Let us ask at what biaxial strain in the (001) plane the volume per atom of Ti3NbSi2Ge2 (Pmm2) equals 15.89 Å³, allowing a tolerance of 0.02 Å³. The answer comes from calculations with r2SCAN, made in VASP. We are restricted to the settings -0.8, 0, +0.8 and +1.6 %, since these are the only ones for which calculations can be run.

We begin at 0 % and obtain 15.73 Å³. The value so far is too low. Since stretching a crystal usually gives it more volume, the next setting lies on the side that corrects this, and it is +1.6 %. It gives 16.04 Å³.

The last two runs, joined by a straight line, point to roughly +0.83 %. At +0.8 %, the nearest available setting, the result is 15.88 Å³. The result meets the target of 15.89 Å³ within the tolerance, which ends the search after three runs.

Taken together, the runs just described form the sequence shown in the table below.

| strain (%) | volume per atom (Å³) |
|---|---|
| 0 | 15.73 |
| 1.6 | 16.04 |
| 0.8 | 15.88 |